## Which of the crystals that contain gallium has the wanted formation energy

I wanted one of 13 crystals that contain gallium with a formation energy of −0.974 eV/atom, within 0.080 eV/atom. The candidates were calculated one by one with PBEsol in VASP 6.6.1. Here is the volume per atom for each candidate, taken from earlier calculations:

| candidate | structure | volume per atom (Å³) |
|---|---|---|
| Gd2AlGaO6 | Cm | 13.2 |
| Na3GaO3 | C2/m | 13.6 |
| AlGaInAs3 | P3m1 | 24.6 |
| GaInSbAs | Pm | 28.4 |
| Sc3Al3Ga2As8 | Cmm2 | 24.7 |
| V4GaS8 | F-43m | 16.7 |
| GaCuTeS | R3m | 22.3 |
| MgGa2O4 | R3m | 10.3 |
| Ga4Bi3Sb | P-43m | 30.9 |
| AlGaRh2 | Heusler | 13.3 |
| AlGaS3 | R32 | 17.5 |
| Ga5SbP6 | P3m1 | 21.4 |
| AlGa2InAs4 | P-42m | 24.1 |

Looking at earlier results for crystals that contain gallium, those with a larger volume per atom tend to have a higher formation energy. I used that to pick candidates.

1. The first candidate is GaCuTeS, and its formation energy comes out at −0.345 eV/atom.
2. That's above the target. Next is AlGaS3, whose volume per atom is smaller at 17.5 Å³, and it gives −0.830 eV/atom.
3. A straight-line fit to the last two points suggests a volume per atom of about 16.1 Å³. That makes V4GaS8 (16.7 Å³) the best remaining pick, and it comes out at −0.994 eV/atom.

This crystal fits −0.974 eV/atom, which means the search is over after three runs.